This search looked for the biaxial strain in the (110) plane at which Ba2FeHgS4 (P4/mmm) had an in-plane stress of 0.4 GPa, within 0.1 GPa. All runs used PBEsol in the unnamed plane-wave code. The available settings were -1, -0.5, +0.5 and +1 %, and no runs were made at other values.

The search began with a run at +1 % and a result of 0.7 GPa. Because more stretching needs more tensile stress, a value that was too high pointed towards -0.5 %. The run at -0.5 % gave -0.4 GPa. A linear estimate from the last two runs put the target at about +0.59 %, so we ran at +0.5 %, the closest setting available. It gave 0.4 GPa. That result was close enough to 0.4 GPa, so the search stopped after three runs.